Which strain along [001] under uniaxial stress gives Ca (fcc) a volume per atom of 43.065 Å³, within 0.008 Å³, is determined here by calculations with r2SCAN in the unnamed code. Runs could be performed at -3, -2, -1 and 0 % and at no other settings.

At 0 %, the first run yields 43.127 Å³. The value so far was too high. Since stretching a crystal usually gives it more volume, the next run moved to -1 %, which gave 43.068 Å³. Since this is within the tolerance of the target value, the search was complete after two runs.